# Search over biaxial strain in the (001) plane for a chosen minimum direct gap in SiGe3Sn2N8 (Cm)

The minimum direct gap of SiGe3Sn2N8 (Cm) is to be brought to 1.09 eV (tolerance 0.01 eV) by varying the biaxial strain in the (001) plane. Each run uses PBEsol in the unnamed plane-wave code. Available settings for the runs: 0, +0.5, +1 and +1.5 %. No other values can be run.

The first calculation, at 0 %, yields 1.13 eV. The starting setting was the end of the available range, and its value was too high. The search can move in one direction only. Next: +0.5 %, giving 1.09 eV. The target was 1.09 eV, and this result is within tolerance. Done.